The aim is to find the biaxial strain in the (001) plane at which Mn2CuAgSb2 (P-4m2) has a density of 8.19 g/cm³, to within 0.01 g/cm³. Calculations were performed with PBEsol using VASP. Calculations are available only at the following settings: -0.75, 0, +0.75 and +1.5 %.

Starting at -0.75 %, the value obtained is 8.33 g/cm³. As stretching a crystal usually lowers its density, and the value obtained so far was too high, the search continued with +0.75 %. The result was 8.19 g/cm³. This value lies within the tolerance of the target, and the search stops after two runs.